**Search for a target bulk modulus among crystals of space group P4mm**

We sought the crystal among 9 crystals of space group P4mm whose bulk modulus is 201.35 GPa, within 4.00 GPa. The bulk modulus was calculated for one candidate at a time with PET-OMat-S in UPET. The volume per atom of each candidate is known from earlier calculations and is listed below.

```
candidate   volume per atom (Å³)
Cd3CoAgPt3                  17.1
NiIrRuGe                    13.4
MnFe2Ni8Pd                  11.5
Al3NiCuIr                   13.0
LaCeFe2Ge2                  20.1
HfTiRu3                     15.7
Ti2AlCu                     15.3
FeNiPtMo                    13.5
TaAlCoRu                    14.1
```

Earlier results for crystals of space group P4mm show that those with a larger volume per atom mostly have a lower bulk modulus. This trend guides the choice of candidates.

FeNiPtMo was calculated first and gave a bulk modulus of 220.49 GPa. The last result exceeded the target. We therefore moved to a larger volume per atom and calculated TaAlCoRu (14.1 Å³), obtaining 199.66 GPa. It is therefore the crystal that was looked for. The search required two runs.